Matching a target band gap in TaCuAg2Te4 (P-42m) by varying the pressure

The band gap of TaCuAg2Te4 (P-42m) is to be brought to 0.862 eV, within 0.010 eV. The required pressure is found by runs with rev-vdW-DF2, done in CP2K. Runs are possible only at 0, 1.5, 3 and 6 GPa.

The first run is made at 0 GPa. It gives 1.130 eV. Too high a value was returned by the first run. That run had been made at an extreme setting. For this reason the remaining candidates all lie on one side, and 1.5 GPa is taken next. The result is 1.067 eV.

By a linear estimate, about 6.4 GPa is needed. This is rounded to 6 GPa. There, 0.861 eV is obtained. The target of 0.862 eV is therefore reached within the tolerance. The search stops here.